# Finding the share of Al replaced by In at which AlP (zinc blende) reaches a target transverse speed of sound

Our aim is to find the share of Al replaced by In at which AlP (zinc blende) has a transverse speed of sound of 3.0 km/s, within 0.1 km/s. To this end we carry out a series of r2SCAN calculations in GPAW 26.7.0. We should keep in mind that runs are possible only at 0, 25, 50, 75 and 100 %.

The first run, at 0 %, gives 4.7 km/s. The first run was made at one end of the range of settings, and its value came out too high. Only settings on one side of it are left to try, so we turn next to 50 %, which gives 3.4 km/s. Fitting a straight line to the last two points, we expect the target at about 65 %, so the next run is at 75 %, the nearest available setting. It yields 3.0 km/s. The result therefore lies close enough to the target of 3.0 km/s, and we stop after three runs.